Which of 12 crystals that contain silver has a Debye temperature of 305.1 K, within 5.0 K? The Debye temperature is calculated with EAM in LAMMPS, one candidate at a time.

We already know the mean atomic mass of all candidates. Here it is:

```
candidate      structure  mean atomic mass (u)
AlAg              P4/mmm                    67
Co3Ag         Cu3Au type                    71
Ag3Pt               Pmmm                   130
Al2Ni2Cu3Ag3          Pm                    69
ZrAg5              F-43m                   105
TiAlAg              P3m1                    61
TaAgPt3               Cm                   175
Co2CuAg              R3m                    72
Cu2AgPt             Pmm2                   108
Co4AgPd3            R-3m                    83
CuAg              P4/mmm                    86
Co2Ag3              R-3m                    88
```

Among crystals that contain silver, a higher mean atomic mass usually goes with a lower Debye temperature. The search uses this as a guide. Starting with TaAgPt3, we get 163.9 K. The result is too low. The next pick is Co4AgPd3, with a lower mean atomic mass of 83 u. It returns 341.9 K. The last two results define a straight line. It reaches the target at a mean atomic mass of roughly 102 u. ZrAg5, at 105 u, is the nearest candidate left, and it gives 249.0 K. A straight line through the last two results puts the target at a mean atomic mass of about 92 u. Of the candidates left, Co2Ag3 comes nearest, at 88 u. It gives 303.7 K. It lies within the tolerance, so this is the crystal that was sought. The search took four runs.